**Finding the pressure for a target density in In5CuAgSn (P4mm)**

We look for the pressure at which In5CuAgSn (P4mm) has a density of 8.224 g/cm³. A deviation of up to 0.010 g/cm³ is accepted. The calculations use PBEsol in VASP 6.6.1. The only settings that can be computed are 0, 0.5, 1 and 1.5 GPa.

A first calculation at 1 GPa yields 8.254 g/cm³. The last value was too high. It is known that pressure raises the density. We therefore try 0 GPa. With this setting the result is 8.111 g/cm³. One result is above the target and one below, at 0 GPa and 1 GPa. The next run uses 0.5 GPa, a setting between them. The result is 8.185 g/cm³. No available setting meets the target. The results for 0.5 GPa and 1 GPa lie on either side of 8.224 g/cm³. Both miss the tolerance. The closest is 1 GPa, which gives 8.254 g/cm³. Straight-line interpolation puts the target at about 0.78 GPa.